# Picking a crystal by minimum optical phonon frequency among crystals with the Heusler structure

We search 11 crystals with the Heusler structure for a minimum optical phonon frequency of 165.0 cm⁻¹, within 4.0 cm⁻¹, using PBEsol calculations in VASP, one candidate after another. From earlier calculations, the bulk modulus is already known for each candidate:

```
candidate  bulk modulus (GPa)
HfGaNi2                 179.6
LiIn2Pt                  99.4
HfGaPd2                 174.9
LiPd2Sn                 126.0
Sr2AuP                   51.0
Li2MgIn                  33.2
MgScAg2                  83.3
BaMg2Tl                  27.0
HfInAu2                 148.8
TaNi2Pb                 183.4
CoRu2Sn                 217.4
```

The choice is guided by earlier results for crystals with the Heusler structure, where a higher minimum optical phonon frequency is mostly found together with a higher bulk modulus.

Starting with MgScAg2, the result is 84.6 cm⁻¹. Since the result is too low, we pick a crystal with a higher bulk modulus, namely CoRu2Sn (217.4 GPa), and get 180.2 cm⁻¹. Next, a linear estimate from the last two results gives a bulk modulus of about 196.1 GPa, so TaNi2Pb (183.4 GPa) is calculated. It gives 110.0 cm⁻¹. The search ends here with no crystal found. The results and the guiding rule indicate that reaching the target of 165.0 cm⁻¹ would need a bulk modulus between 183.4 GPa and 217.4 GPa. None of the remaining candidates has a bulk modulus in that interval. Closest was CoRu2Sn, at 180.2 cm⁻¹.